Among 14 crystals that contain gallium, the one with an effective electron mass of 0.585 mₑ, within 0.020 mₑ, is sought. Candidates are calculated one after another with PBE, using Quantum ESPRESSO 7.5. Earlier calculations give the following values of band gap for the candidates.

```
candidate           band gap (eV)
Y2GaInN4 (I-4m2)            1.402
GaBiO3 (R32)                1.539
YGa4N5 (Immm)               0.400
Al3GaInN5 (R3m)             1.193
LiGaF4 (R-3m)               4.354
Ga3As2P (I-4m2)             0.586
Sc4Al2GaInO12 (R3)          3.729
BaGaCuF6 (P312)             0.582
Al2GaIn3N6 (P3m1)           0.353
ScGa2BiO6 (R3)              2.742
YSc2GaN4 (P4mm)             0.344
LiGaC (P6_3/mmc)            1.110
Y2GaN3 (P3m1)               0.576
GaInP6O18 (P1)              4.584
```

Previous results for crystals that contain gallium show band gap and effective electron mass rising together in most cases, those with a larger band gap having a larger effective electron mass. This was used to direct the search.

For the first candidate, Al2GaIn3N6, the effective electron mass comes out as 0.090 mₑ. The value falls short of the target. The next candidate therefore has a larger band gap: Sc4Al2GaInO12, at 3.729 eV, which gives 0.500 mₑ. A straight line through the last two results puts the target at a band gap of about 4.429 eV. Of the remaining candidates, LiGaF4 comes nearest, with 4.354 eV, and gives 0.594 mₑ. Its value lies within the tolerance, and it is thus the crystal sought.